The question is at which share of Sb replaced by As the lattice parameter a of TiCoSb (half-Heusler) comes to 5.600 Å, within 0.010 Å. The runs use MACE-MPA-0+D3(BJ) in MACE 0.3.16. The choice of setting is limited to 0, 25, 50, 75 and 100 %.

Run 1 is at 75 %. It gives 5.657 Å.

Too high. With one run, the way to go is unclear. The second run, at 100 %, gives 5.596 Å.

This is close enough. The search stops.